**Tuning the density of Ag2Te (P2_1/c) through the biaxial strain in the (010) plane**

The aim of this part of the work was to locate the biaxial strain in the (010) plane for which the density of Ag2Te (P2_1/c) equals 8.03 g/cm³ within a tolerance of 0.01 g/cm³. The calculations were carried out with PET-OMat-S in UPET 0.3.1. Since runs are possible only at -0.8, 0, +0.8 and +1.6 %, the answer is restricted to these values.

We began at 0 %, where the calculation yields 8.09 g/cm³. It is known that stretching a crystal usually lowers its density. As the current result was too high, this pointed to +1.6 % as the next setting, and the run there gave 7.98 g/cm³. From a linear estimate through the previous two runs, the target should lie at about +0.87 %. The closest setting that can be used is +0.8 %, and it gives 8.03 g/cm³. This is close enough to the target of 8.03 g/cm³ to fall within the tolerance, which ended the search.